At which biaxial strain in the (001) plane does the Fermi velocity of Ga2Cu (P4/mmm) reach 10.966 ×10⁵ m/s, within 0.020 ×10⁵ m/s? Calculations with PBEsol in GPAW answer this. We can compute results at -2.25, -1.5, -0.75 and 0 %, and at no other setting.

We start at 0 %. The result is 10.709 ×10⁵ m/s.

The search started from an extreme setting. That run gave a value that was too low. All remaining settings therefore lie on one side. The next choice was -1.5 %, which gave 10.973 ×10⁵ m/s. This is within the tolerance, and the search ends.